Sought is the share of In replaced by Al at which InAs (zinc blende) has a density of 4.968 g/cm³, within 0.090 g/cm³. Calculations with PW91 in GPAW 26.7.0 are used. Results can be obtained at 0, 25, 50, 75 and 100 % and at no intermediate or additional settings.

A first run is made at 100 %, giving 3.601 g/cm³. A result below the target was obtained at the very first setting, which lay at one end of the range. Only one direction was therefore left open, and 50 % was run next, giving 4.620 g/cm³. From a straight line through the last two results, the target is expected at about 33 %. The run at 25 %, the nearest possible, gives 5.019 g/cm³. Since the target is reached within the tolerance, the search is complete.

All runs described above are listed below in the order in which they were made.

| share replaced (%) | density (g/cm³) |
|---|---|
| 100 | 3.601 |
| 50 | 4.620 |
| 25 | 5.019 |